## LaGaIn (P-6m2) and the biaxial strain in the (10-10) plane needed for a target density

To find where the density of LaGaIn (P-6m2) comes to 6.89 g/cm³, within 0.01 g/cm³, we vary the biaxial strain in the (10-10) plane and calculate each setting with PBEsol in GPAW. Only the settings -1.5, -0.75, 0, +0.75 and +1.5 % are available for calculation.

The search opens at 0 % with a result of 6.96 g/cm³. So far the result is too high, and physics points the way: stretching a crystal usually lowers its density. The search therefore tries +1.5 % and obtains 6.82 g/cm³. A straight line through the last two runs reaches the target at about +0.75 %. The nearest available setting is +0.75 %, and it gives 6.89 g/cm³. That meets the target of 6.89 g/cm³ within the tolerance, so no further runs are needed.

The table below lists every run described above, in the order we carried them out.

```
strain (%)  density (g/cm³)
0                      6.96
1.5                    6.82
0.75                   6.89
```